### Determination of the share of Se replaced by S required for a target band gap in HfSe2 (single layer)

For HfSe2 (single layer), the share of Se replaced by S required to bring the band gap to 1.37 eV, within 0.04 eV, was established by a series of HSEsol calculations with VASP. All calculations were performed on geometries previously relaxed with PBEsol. The search is limited to the values 0, 25, 62.5, 87.5 and 100 %, at which calculations can be performed.

A value of 1.70 eV resulted from the initial run at 87.5 %. The value was too high. To establish the direction of the change, a further run was carried out at 100 %, which gave 1.92 eV.

A straight line through the last two runs reaches the target at about 69 %. The nearest available setting, 62.5 %, gave 1.35 eV. The deviation from the target of 1.37 eV is smaller than the tolerance, and the search was stopped at this point.